The question is which of 12 crystals that contain aluminium has a volume per atom of 13.170 Å³, within 0.700 Å³. The volume per atom is calculated with PBEsol in VASP, one candidate at a time. The candidates and their known mean atomic mass are these:

| candidate | structure | mean atomic mass (u) |
|---|---|---|
| CrAlMo4N6 | R3 | 46 |
| Cr4AlGaB4 | Cmmm | 35 |
| ScAl6GaN8 | P1 | 24 |
| Al2Pt4P3I3 | P3m1 | 109 |
| LaAlPbO4 | I4mm | 62 |
| Al3GaSb2As2 | P3m1 | 68 |
| TiAl8CoNi4 | P2/m | 40 |
| Nb6AlIn | Pm-3 | 87 |
| Li2AlGaO4 | C2/m | 22 |
| AlGa2InS6 | Cm | 47 |
| AlIn2Sb3 | Imm2 | 104 |
| Al2BSbAs2 | I-4m2 | 56 |

In crystals that contain aluminium, as earlier results show, the volume per atom mostly rises with the mean atomic mass, being larger where the mean atomic mass is higher, and the choice follows this. The calculation for Al2BSbAs2, taken first, yields 21.517 Å³. Since the result lies above the target, the next candidate should have a lower mean atomic mass. The choice is ScAl6GaN8 (24 u), giving 11.021 Å³. Drawn through the last two results, a straight line meets the target at a mean atomic mass of about 31 u. Nearest among those left is Cr4AlGaB4, at 35 u. It yields 9.264 Å³. Against expectation from the mean atomic mass, the result for Cr4AlGaB4 lies further from the target. Further candidates follow. Since the result is too low, AlGa2InS6 is taken next, with its higher mean atomic mass of 47 u. It gives 19.753 Å³. A straight line through the last two results puts the target at a mean atomic mass of about 39 u. Of the crystals left, TiAl8CoNi4 comes nearest, at 40 u, and gives 13.491 Å³. The crystal sought is thus found, its value meeting the target of 13.170 Å³ within the tolerance.